# Crystals that contain chlorine: a search by band gap

The question is which of 10 crystals that contain chlorine has a band gap of 7.011 eV, to within 0.100 eV. To answer it, we calculate the band gap candidate by candidate, using PBEsol0 in VASP. The crystal structures themselves come from an earlier relaxation with PBEsol, a separate method. The mean atomic mass is already known for every candidate. Here it is:

| candidate | mean atomic mass (u) |
|---|---|
| CsAgCl2 (P4/mmm) | 77.9 |
| AgBiSCl2 (Cmcm) | 84.0 |
| LuClO (P4/nmm) | 75.5 |
| NdClO (Cmme) | 65.2 |
| RbCl (rock salt) | 60.5 |
| CsCl (CsCl type) | 84.2 |
| LiAlCl4 (P-42c) | 29.3 |
| BiClO (P4/nmm) | 86.8 |
| KCl (CsCl type) | 37.3 |
| Rb2ICl (P4/mmm) | 83.3 |

Earlier results for crystals that contain chlorine show that those with a higher mean atomic mass mostly have a smaller band gap. We use this to guide our choice.

Our first candidate, CsAgCl2, gives 3.573 eV.

The value is below the target. We move to a lower mean atomic mass and pick KCl, with 37.3 u, which gives 7.068 eV.

This crystal matches the target of 7.011 eV, so we are done after two runs.